Here we search among 10 crystals of space group Pmm2 for a crystal with a maximum zone-centre phonon frequency without LO shift of 263.52 cm⁻¹, give or take 10.00 cm⁻¹. Each candidate is calculated separately with rev-vdW-DF2 in CP2K.

The mean nearest-neighbour distance of each candidate is already known from earlier calculations, and the table below lists it.

\begin{tabular}{lr}
\hline
candidate & mean nearest-neighbour distance (Å) \\
\hline
GaInSbP & 2.5610 \\
SrCaAsI & 2.9440 \\
Si2GeSn & 2.4773 \\
Al3InSbP3 & 2.4633 \\
NbWMo2S8 & 2.4284 \\
ZrSiC2 & 1.8462 \\
BaPbAsI & 3.0629 \\
ZnSnAsP & 2.4724 \\
SrPbAsI & 2.9686 \\
SrPbPI & 2.9068 \\
\hline
\end{tabular}

For crystals of space group Pmm2, earlier results suggest that a larger mean nearest-neighbour distance usually goes together with a lower maximum zone-centre phonon frequency without LO shift. This gives us a useful hint about which candidate to try next.

Our first choice is ZrSiC2. Its maximum zone-centre phonon frequency without LO shift turns out to be 1045.23 cm⁻¹.

This is too high, so we next try a crystal with a larger mean nearest-neighbour distance: SrCaAsI, whose mean nearest-neighbour distance is 2.9440 Å. It gives 237.06 cm⁻¹.

Estimate by straight line: mean nearest-neighbour distance ≈ 2.9081 Å. Next SrPbPI (2.9068 Å): 267.16 cm⁻¹.

With this result we have found the crystal we were after, and no further calculations are needed. In total, the search for 263.52 cm⁻¹ took three runs.